### Screening crystals that contain silicon for a chosen density

Question: which of the 11 crystals that contain silicon has a density of 6.4 g/cm³, within 0.3 g/cm³? I calculate the density with PET-OMat-S in UPET 0.3.1, one candidate at a time. The mean atomic mass of each candidate, known before the search:

| candidate | structure | mean atomic mass (u) |
|---|---|---|
| FeCu3Si4 | R3 | 45 |
| Ti4Si3Ge | Pmmm | 44 |
| Pd2Ir2SiGe | P-6m2 | 116 |
| Si12SnC3 | P3m1 | 31 |
| Si6C | R3m | 26 |
| Si3Sn | Imm2 | 51 |
| HfNiSiGe | Pmn2_1 | 84 |
| ZrTiVSi3 | Amm2 | 46 |
| ZrFe3Mo3Si6 | Cmm2 | 55 |
| Ta4V6SiSn | P-3m1 | 98 |
| Si7Ge4PbC4 | P3m1 | 46 |

Among crystals that contain silicon, a higher mean atomic mass has mostly gone with a higher density in earlier results, so I let the mean atomic mass guide my choice.

I begin with Si12SnC3 and get 3.0 g/cm³. Too low, so next a crystal with a higher mean atomic mass: ZrFe3Mo3Si6, at 55 u. It gives 6.4 g/cm³. This crystal meets the target of 6.4 g/cm³, and the search is over.